### Shear strain between [001] and [110] required for a target minimum direct gap in MgO (rock salt)

The question here is at which shear strain between [001] and [110] the minimum direct gap of MgO (rock salt) reaches 4.435 eV, within 0.009 eV. Calculations with PBEsol in the unnamed plane-wave code are used to answer it. Runs are possible at 0, +1.5, +3 and +4.5 % and at no other setting.

Starting at +1.5 %, the calculation gives 4.562 eV.

The value is above the target. With only one run it is not yet clear which direction lowers it, so the next run is at +4.5 %, which gives 4.432 eV.

This is within the tolerance, so the search ends here after two runs.